## Matching a wanted density of states near the Fermi level among crystals that contain aluminium

Among 11 crystals that contain aluminium, one is sought whose density of states near the Fermi level is 0.46 states/eV per atom, within 0.02 states/eV per atom. Each candidate is calculated in turn, using LDA in ABINIT 10.8.3. The crystal structures had been relaxed with r2SCAN before these calculations. The following table gives the mean atomic mass of every candidate. This property is known in advance.

<table>
<tr><th>candidate</th><th>structure</th><th>mean atomic mass (u)</th></tr>
<tr><td>TiTaAlW</td><td>P4mm</td><td>109.9</td></tr>
<tr><td>Al3Cu2</td><td>P-3m1</td><td>41.6</td></tr>
<tr><td>BaAl2SnO6</td><td>P4/mmm</td><td>40.6</td></tr>
<tr><td>TiAlWMo</td><td>P4mm</td><td>88.7</td></tr>
<tr><td>Al2AsN</td><td>P-4m2</td><td>35.7</td></tr>
<tr><td>TaCrAlC</td><td>P-3m1</td><td>68.0</td></tr>
<tr><td>NbAlRh2</td><td>P4/mmm</td><td>81.4</td></tr>
<tr><td>AlMo</td><td>Cmmm</td><td>61.5</td></tr>
<tr><td>AlGaAsN</td><td>R3m</td><td>46.4</td></tr>
<tr><td>TiNbAlW</td><td>P4mm</td><td>87.9</td></tr>
<tr><td>ZrAl3</td><td>I4/mmm</td><td>43.0</td></tr>
</table>

For crystals that contain aluminium, a higher mean atomic mass mostly goes with a higher density of states near the Fermi level. The search uses this as a guide.

1. The search begins with TiAlWMo, which gives 0.60 states/eV per atom.
2. The value is too high. So the search moves to a lower mean atomic mass. The next candidate is TaCrAlC (68.0 u), which gives 0.47 states/eV per atom.

This crystal is the one sought. The search took two runs.